The task was to find, by calculation with r2SCAN in VASP, the pressure at which Ag3AsSe3 (R3c) has a band gap of 0.564 eV within 0.030 eV. Keep in mind that we can run it at 0, 1.5, 3, 4.5 and 6 GPa, and at no other setting.

The first run was at 3 GPa, with a result of 0.770 eV. This is above the target, but a single run doesn't show which way to move. A second run at 1.5 GPa gave 0.860 eV.

A straight line through the last two runs reaches the target at about 6.4 GPa. The nearest setting available is 6 GPa, which gave 0.453 eV. A linear estimate from the last two runs gives about 4.8 GPa. The next run was therefore at 4.5 GPa, the nearest available setting, with a result of 0.572 eV. That meets the target within the tolerance, so there was no need to go further. In all, the search used four runs.